Which of the crystals that contain titanium reaches the wanted density?

Which of 11 crystals that contain titanium has a density of 7.526 g/cm³, within 0.200 g/cm³? We calculate the density one candidate at a time with PET-OMAD-S in UPET 0.3.1. Below, each candidate comes with its known mean atomic mass.

\begin{tabular}{lrr}
\hline
candidate & structure & mean atomic mass (u) \\
\hline
HfTiSi2 & Pmn2\_1 & 70.6 \\
TiV4Mo & F-43m & 57.9 \\
Zr3TiN4 & P4/mmm & 47.2 \\
TiH2 & fluorite & 16.6 \\
TiWO4 & Pnc2 & 49.3 \\
TiWSiGe & Pmm2 & 83.1 \\
Hf3Ti4N7 & C2/m & 58.9 \\
HfTi2 & P-6m2 & 91.4 \\
ScTi & Pmma & 46.4 \\
Mg2TiO4 & spinel & 22.9 \\
TiRhSb & half-Heusler & 90.8 \\
\hline
\end{tabular}

Earlier results for crystals that contain titanium suggest a rule of thumb. If the mean atomic mass is higher, the density is mostly higher as well, and this steers the search.

First comes TiV4Mo, with a result of 6.874 g/cm³.

The value falls short, and HfTiSi2 (mean atomic mass 70.6 u, which is higher) comes next, giving 7.509 g/cm³.

This is the crystal we look for, and no further candidates are needed.